We want the minimum direct gap of YCl3 (single layer) to be 5.07 eV, within 0.01 eV, and vary the biaxial strain in its plane to get there. The calculations use PBE in VASP 6.6.1. Possible runs are restricted to the settings -1.5, -0.75, 0, +0.75 and +1.5 %.

Starting at 0 %, the value comes out as 5.12 eV. The result lies above the target. To find the direction, a second point is calculated at −0.75 %. It gives 5.08 eV. That is within tolerance: −0.75 % gives 5.08 eV, after two runs in all.